**Screening crystals of space group I-4 that contain arsenic for a target band gap**

The target is a band gap of 0.8 eV within 0.1 eV. Candidates are 10 crystals of space group I-4 that contain arsenic, calculated successively with LDA in VASP.

Already known for all candidates is the mean atomic mass, shown below.

| candidate | mean atomic mass (u) |
|---|---|
| Mg2SiSnAs4 | 61.9 |
| Ga5As4P | 67.9 |
| Cd2GeSnAs4 | 89.5 |
| In4Sb2AsP | 101.1 |
| Al4Sb2AsP | 57.2 |
| Hg2GeSnAs4 | 111.5 |
| MgZnGe2As4 | 66.8 |
| Al5As4P | 46.6 |
| AlGa4As5 | 68.0 |
| Ga4Sb2AsP | 78.5 |

The choice is guided by earlier results for crystals of space group I-4 that contain arsenic: those with a higher mean atomic mass mostly have a smaller band gap.

The calculation begins with Mg2SiSnAs4 and yields 1.1 eV.

Too high. A higher mean atomic mass is needed, so Ga4Sb2AsP (mean atomic mass 78.5 u) is calculated, giving 0.6 eV.

Linear estimation suggests a mean atomic mass of about 71.9 u. Among those left, AlGa4As5 (68.0 u) is closest, with a result of 0.8 eV.

This crystal meets the target of 0.8 eV, ending the search after three runs.